To find the biaxial strain in the (0001) plane at which the strain normal to the plane of Si5Sn (P3m1) is 1.6 %, within 0.1 %, I ran a series of calculations with GFN1-xTB in tblite 0.8.0. Bear in mind that the calculations can be set up at -2.4, -1.2, +1.2 and +2.4 % and at no other settings.

To begin with I tried +1.2 %, which gave -0.6 %.

Since the value was too low and a crystal that is stretched in a plane usually gets thinner across it, the sensible next step was -2.4 %. It gave 1.6 %. Since this lies within the tolerance, the search was complete after two runs.